The question is at which biaxial strain in the (110) plane the band gap of Sr2ZrTiO6 (I4/m) reaches 2.66 eV, within 0.01 eV. Calculations with PBE in Quantum ESPRESSO answer it. Calculations are available only at -3, -1.5, 0, +1.5 and +3 %.

At 0 %, the first run yields 2.64 eV.
The value is too low, but one run cannot show the direction. A second run at +1.5 % gives 2.55 eV.
Since the last step went the wrong way, the search turns to -3 %, which gives 2.69 eV.
Drawn through the last two runs, a straight line meets the target at about -2.0 %. The next run is at -1.5 %, the nearest setting, and gives 2.66 eV.
The result meets the target of 2.66 eV within the tolerance, so the search stops here.

The following table gives all runs in the order of their execution.

| strain (%) | band gap (eV) |
|---|---|
| 0 | 2.64 |
| 1.5 | 2.55 |
| -3 | 2.69 |
| -1.5 | 2.66 |